### Which share of Si replaced by Ge gives SiC (zinc blende) the density we want?

Using PBEsol in VASP 6.6.1, I look for the share of Si replaced by Ge at which the density of SiC (zinc blende) equals 5.31 g/cm³, within 0.10 g/cm³. Runs are available at 0, 25, 50, 75 and 100 % and at no other setting.

Starting at 0 %, I obtain 3.22 g/cm³. Too low on the first run, at a setting that cannot be pushed further: so the remaining candidates all lie on one side. The next run uses 25 % and gives 3.97 g/cm³. According to a linear estimate from the last two runs, about 70 % should hit the target. The nearest available choice is 75 %. It yields 5.32 g/cm³. The result lies within the tolerance, so I am done after three runs.